# A search over crystals that contain palladium for a given net spin moment per atom

The question here is which of 12 crystals that contain palladium has a net spin moment per atom of 0.586 μB, within 0.040 μB. The net spin moment per atom is calculated with LDA in VASP 6.6.1, one candidate at a time. The relaxation of the structures was done separately, with PBEsol, before these calculations.

Earlier calculations give the density of states near the Fermi level for every candidate, as follows:

<table>
<tr><th>candidate</th><th>DOS within 0.2 eV of the Fermi level (states/eV per atom)</th></tr>
<tr><td>NiPd3 (C2/c)</td><td>1.8</td></tr>
<tr><td>MnCoPd3Pt3 (P-4m2)</td><td>1.4</td></tr>
<tr><td>Mn2PdSe2S (P3m1)</td><td>0.5</td></tr>
<tr><td>Mn2Ni3Pd3 (P4mm)</td><td>1.1</td></tr>
<tr><td>FeNi3Pd2 (P4mm)</td><td>1.4</td></tr>
<tr><td>MnPdTe2 (P-3m1)</td><td>0.7</td></tr>
<tr><td>Ni7Pd (C2/m)</td><td>1.7</td></tr>
<tr><td>Co3Ni3Pd4 (Cm)</td><td>1.2</td></tr>
<tr><td>CoPd (WC type)</td><td>1.1</td></tr>
<tr><td>Fe2NiPd (Pmm2)</td><td>0.9</td></tr>
<tr><td>CoNiPd2 (Pmmm)</td><td>1.2</td></tr>
<tr><td>Fe2PdPt (Pmmm)</td><td>0.7</td></tr>
</table>

In earlier results for crystals that contain palladium, the ones with a higher density of states near the Fermi level were mostly the ones whose net spin moment per atom was smaller, and that guided the order of the search. The first calculation, for NiPd3, gave 0.442 μB. Since the result is below the target, I moved to a lower density of states near the Fermi level and took MnCoPd3Pt3 (1.4 states/eV per atom), which gave 0.902 μB. A linear estimate from the last two results points to a density of states near the Fermi level of about 1.7 states/eV per atom. I took Ni7Pd, the nearest of those left with 1.7 states/eV per atom, and got 0.575 μB. That matches the target of 0.586 μB within the tolerance, so this is the crystal I was looking for. It took three runs to find it.